# A crystal with a given Young's modulus among crystals of space group I4/mmm

Which of 15 crystals of space group I4/mmm has a Young's modulus of 48.86 GPa, within 10.00 GPa? The Young's modulus is calculated one candidate at a time with PET-OMAD-S in UPET 0.3.1.

Earlier calculations provide the formation energy for all candidates. They are listed here.

```
candidate  formation energy (eV/atom)
Nb4CN2                        -1.0173
Hf2TaC3                       -0.9412
In2AuSn2                      -0.0517
ScZr2C3                       -0.7090
YAu2                          -0.8715
CuAgSn                         0.0154
TaAl3                         -0.3130
Sr2HgH6                       -0.3112
SrCu2Si2                      -0.4048
ScCu2Si2                      -0.5663
K5Ca2Bi3                      -0.5523
YIn2BN4                       -0.0980
Sc3InN4                       -1.4892
Ba2HgH6                       -0.3334
Pb4CCl4                       -0.2566
```

For crystals of space group I4/mmm, a higher formation energy mostly goes with a lower Young's modulus. The choice of candidate follows this.

First candidate: Sc3InN4. Result: 325.27 GPa.

This is too high. A crystal with a higher formation energy is next: ScCu2Si2, with -0.5663 eV/atom. It gives 156.15 GPa.

The value is above the target, so we pick a higher formation energy. Pb4CCl4 has -0.2566 eV/atom and gives 12.91 GPa.

From a straight line through the last two points, the target lies near a formation energy of -0.3343 eV/atom. We take Ba2HgH6, at -0.3334 eV/atom, and get 51.81 GPa.

This is the crystal sought. The search ends after four runs.